# Which of the crystals that contain oxygen has the volume per atom we want

Among 13 crystals that contain oxygen, which one has a volume per atom of 14.9 Å³, within 0.2 Å³? We calculate the volume per atom one candidate at a time with PBE+U in VASP.

We already know the mean atomic mass of all the candidates:

```json
[
  {"candidate": "Ni3Cu2SbO8", "structure": "P6_3mc", "mean atomic mass (u)": 39},
  {"candidate": "Tl6CoO4", "structure": "P4_2/nmc", "mean atomic mass (u)": 123},
  {"candidate": "Na3Fe2NiO6", "structure": "C2/m", "mean atomic mass (u)": 28},
  {"candidate": "GdAl3B4O12", "structure": "R32", "mean atomic mass (u)": 24},
  {"candidate": "LaCrO3", "structure": "Pnma", "mean atomic mass (u)": 48},
  {"candidate": "TmMn3Fe4O12", "structure": "Immm", "mean atomic mass (u)": 37},
  {"candidate": "MnCoSb2O6", "structure": "C2/c", "mean atomic mass (u)": 45},
  {"candidate": "MgMn7O8", "structure": "Cm", "mean atomic mass (u)": 34},
  {"candidate": "MgMnSi2O6", "structure": "C2/c", "mean atomic mass (u)": 23},
  {"candidate": "Y3NiO6", "structure": "Cmc2_1", "mean atomic mass (u)": 42},
  {"candidate": "Pr2CrNiO6", "structure": "P2_1/c", "mean atomic mass (u)": 49},
  {"candidate": "K2Ta4Cr2O13", "structure": "C2/m", "mean atomic mass (u)": 53},
  {"candidate": "Li2MnAgO3", "structure": "P4_2/mnm", "mean atomic mass (u)": 32}
]
```

Among earlier results for crystals that contain oxygen, those with a higher mean atomic mass mostly have a larger volume per atom, so that is what guides the choice here. The first candidate is MgMnSi2O6, with a volume per atom of 11.8 Å³. We're below the target, so we pick Ni3Cu2SbO8, whose mean atomic mass of 39 u is higher. That gives 10.8 Å³. The result for Ni3Cu2SbO8 moved away from the target, against the rule of thumb, so the mean atomic mass isn't the whole story. Still, the search goes on. Since that is too low, K2Ta4Cr2O13, with a higher mean atomic mass of 53 u, is next. Result: 14.8 Å³. So K2Ta4Cr2O13 is our answer, at 14.8 Å³ against a target of 14.9 Å³, found in three runs.